The shear strain between [11-20] and [1-100] at which the band gap of SnSe2 (CdI2 type) reaches 0.809 eV, within 0.010 eV, was determined from r2SCAN+rVV10 calculations performed with VASP 6.6.1. The crystal structures had been relaxed beforehand with HSE06+D3. Runs can be performed only at the settings 0, +1.5, +3 and +4.5 %, and no intermediate values are accessible.

A value of 0.907 eV resulted from the initial run at +1.5 %. As the result exceeded the target and one run does not indicate the direction, a second calculation was performed at +4.5 %, yielding 0.718 eV. A straight line through the last two runs reaches the target at about +3.1 %. The nearest available setting, +3 %, gave 0.813 eV. This result agrees with the target within the tolerance, so that no further runs were required.

The following table collects every run described in this section, in the sequence in which it was carried out.

| strain (%) | band gap (eV) |
|---|---|
| 1.5 | 0.907 |
| 4.5 | 0.718 |
| 3 | 0.813 |